We wanted to find the pressure at which CdCu2SiSe2S2 (Fmm2) had a band gap of 0.642 eV, give or take 0.005 eV. For that we ran WC in FLEUR. The structures we used had already been relaxed with HSE06, a different method from the one used here. Only the settings 0, 0.5, 1 and 2 GPa are admissible for the calculations.

We opened with a run at 0 GPa. It returned 0.613 eV.

That first run, at the outermost setting, gave a value that was too low. Nothing lay past it, so we went the other way to 0.5 GPa, and the result was 0.639 eV.

With 0.639 eV at 0.5 GPa, the target was met. That took two runs in total.